The aim is to find which of 14 crystals that contain scandium has a band gap of 1.6 eV, within 0.1 eV. The band gap is calculated for one candidate at a time with r2SCAN in VASP. The geometries were taken from earlier relaxations with PBEsol. Known values of mean atomic mass for each candidate are given in the table.

| candidate | mean atomic mass (u) |
|---|---|
| Sc2AlGaN4 (P4mm) | 30 |
| ScAl2N3 (I-4m2) | 23 |
| Sc3NO3 (R-3m) | 28 |
| LuMgScGe2 (Cmmm) | 78 |
| YScInN3 (P3m1) | 48 |
| ScZr2AgO6 (I-42m) | 43 |
| Mg3ScGaO6 (R3m) | 26 |
| LuSc2N3 (P-3m1) | 51 |
| Sc3Al2N5 (I4/mmm) | 26 |
| ScInN2 (I4_1/amd) | 47 |
| ScInN2 (R3m) | 47 |
| ScGa3O6 (R3) | 35 |
| ScAu2 (I4/mmm) | 146 |
| YSc2AlN4 (R3m) | 33 |

For crystals that contain scandium, earlier results indicate that the band gap is mostly smaller when the mean atomic mass is higher. This rule guided the next choice.

The first calculation is for ScAl2N3 and gives 2.9 eV.

The value is above the target, and LuSc2N3, with a higher mean atomic mass of 51 u, is tried next. It gives 0.4 eV.

From the last two results, a linear estimate gives roughly 38 u for the mean atomic mass. The candidate left that comes nearest is ScGa3O6 (35 u). It gives 4.0 eV.

The value exceeds the target. Next is YScInN3, whose mean atomic mass is higher, at 48 u. The result is 1.6 eV.

The result for YScInN3, 1.6 eV, meets the target of 1.6 eV. In total four runs were needed.